Finding the pressure at which LaTi2BiO6 (P4/mmm) reaches a set density

Search over pressure for LaTi2BiO6 (P4/mmm). Target density: 7.29 g/cm³ within 0.02 g/cm³. Each run is a PET-OMat-S calculation in UPET 0.3.1. Calculations can be done for 0, 4, 8 and 12 GPa and for no other settings.

The search starts at 12 GPa, which gives 7.58 g/cm³. Pressure raises the density. The value so far is too high. So 4 GPa is tried next. It gives 7.29 g/cm³. This is close enough. The search is complete after two runs.